PBE calculations in GPAW, one candidate at a time, seek a density of 9.38 g/cm³ (within 0.20 g/cm³) among 11 crystals that contain oxygen.

Known mean atomic mass of the candidates:

| candidate | mean atomic mass (u) |
|---|---|
| Al3BiAs2O12 (C2) | 35 |
| BaReO3 (cubic perovskite) | 74 |
| LaYAl2O6 (R32) | 38 |
| V2Cd2O7 (C2/m) | 40 |
| LaLuAl2O6 (Imm2) | 46 |
| GaCuO2 (P6_3/mmc) | 41 |
| Sr2RuS2O2 (Imm2) | 53 |
| HfTaO4 (R-3m) | 71 |
| Ca2TaAlO6 (P4/mmm) | 38 |
| TaAlSi2O8 (I-4m2) | 33 |
| BaCa2Sn3O9 (P4/mmm) | 48 |

Among crystals that contain oxygen, those with a higher mean atomic mass have mostly had a higher density in earlier results, and the choice of candidates follows this.

1. TaAlSi2O8 comes first and gives 5.40 g/cm³.
2. Too low, hence a higher mean atomic mass. Sr2RuS2O2, at 53 u, gives 4.76 g/cm³.
3. With Sr2RuS2O2, the result moves away from the target despite its mean atomic mass. The search proceeds. Since the value is too low, the search moves to a higher mean atomic mass: BaReO3 (74 u), giving 9.31 g/cm³.

The value falls inside the tolerance, so the search stops with this crystal.